The aim is to find, among 9 crystals that contain magnesium, a crystal whose band gap is 3.583 eV to within 0.200 eV. Candidates were calculated one after another using PBEsol in Quantum ESPRESSO.

Values of the mean nearest-neighbour distance from earlier calculations are available for all candidates and are shown in the table.

| candidate | structure | mean nearest-neighbour distance (Å) |
|---|---|---|
| MgZn4O5 | I-4m2 | 1.9700 |
| MgB2H8 | P4_2nm | 1.3017 |
| MgTiAlInN4 | P3m1 | 1.9999 |
| Y2MgNiCu | Cmmm | 2.7262 |
| LiMgSn | half-Heusler | 2.7466 |
| K2MgZnF6 | Fm-3m | 2.1616 |
| CaMgCuO3 | Imm2 | 1.9717 |
| MgCN2 | P6_3/mmc | 1.4717 |
| MgAuPd6 | P4/mmm | 2.7584 |

Earlier results for crystals that contain magnesium show that those with a larger mean nearest-neighbour distance mostly have a smaller band gap. This tendency guides the choice of the next candidate. A first calculation on MgTiAlInN4 yields 0.380 eV. The next candidate is MgB2H8, selected for its smaller mean nearest-neighbour distance of 1.3017 Å, since the previous value was too low. Its result is 5.122 eV. The last two results define a straight line. It reaches the target at a mean nearest-neighbour distance of about 1.5283 Å. Among those left, MgCN2 is closest, at 1.4717 Å, and gives 3.531 eV. Since the value is within the tolerance, this crystal is identified as the one sought, and no further candidates need to be examined.